Question: which of 9 crystals of space group P1 reaches a band gap of 1.3 eV, within 0.1 eV? I compute candidates one by one using PBE+D3 in SIESTA 5.4.2.

The mean atomic mass is already known for each candidate, as listed below.

```
candidate     mean atomic mass (u)
MgZn2SnO4                       42
SiGe3As4O2                      58
Mg2Zn4CdSnO8                    42
Si3GeAs4O2                      49
Si2SnS3O3                       35
Zn4Si2GeSnN8                    39
Si2SnS5O                        39
AlInP6O18                       24
Si2SnS2O4                       34
```

Earlier results for crystals of space group P1 show that those with a higher mean atomic mass mostly have a smaller band gap. I use this to guide the choice.

1. My first run is for Si2SnS5O. The band gap is 1.5 eV.
2. Too high. I pick MgZn2SnO4, with a higher mean atomic mass of 42 u, and get 1.2 eV.

This crystal meets the target, which ends the search after two runs.